### Minimum optical phonon frequency of SiC (Amm2) as a function of biaxial strain in the (001) plane, and where it meets the target

For SiC (Amm2), the aim is to find the biaxial strain in the (001) plane at which the minimum optical phonon frequency becomes 183.7 cm⁻¹, within 0.5 cm⁻¹. This was done with PBEsol, using GPAW 26.7.0. Keep in mind that we can run it at 0, +1, +2 and +3 %, and at no other setting.

I started at 0 %, which gave 175.8 cm⁻¹.

Next comes +2 %, with a result of 183.6 cm⁻¹. The reason for this choice is that the first run, at an end of the available settings, gave a value that was too low, which leaves only one side open. With 183.6 cm⁻¹ at +2 %, the target is met. In all, this took two runs.